Among 10 crystals of four elements, we seek one whose effective electron mass is 0.357 mₑ within 0.020 mₑ, calculating candidates one by one with MS0 in VASP 6.6.1. The table below lists the minimum direct gap of every candidate, taken from earlier calculations.

| candidate | structure | minimum direct gap (eV) |
|---|---|---|
| B3SbAsP | Imm2 | 1.05 |
| SrTaNO2 | P4mm | 2.02 |
| Sc2AgAsSe2 | I-4m2 | 1.95 |
| Ga3SbAsP | Imm2 | 0.56 |
| BaTaNO2 | P4mm | 2.11 |
| Ba2SiGeO6 | Fm-3m | 0.43 |
| GaB2SbP2 | P3m1 | 1.17 |
| Al2AgAsSe2 | I-4m2 | 1.44 |
| Ca2SiGeO6 | Fm-3m | 2.65 |
| AlB2SbP2 | P3m1 | 1.31 |

Earlier results for crystals of four elements show that those with a larger minimum direct gap mostly have a larger effective electron mass, and this guides the choice of candidates.

First, Ba2SiGeO6 is calculated, giving an effective electron mass of 0.104 mₑ. With the result below the target, the search moves to a larger minimum direct gap and takes B3SbAsP (1.05 eV), which gives 0.351 mₑ. This crystal meets the target of 0.357 mₑ, so the search ends after two runs.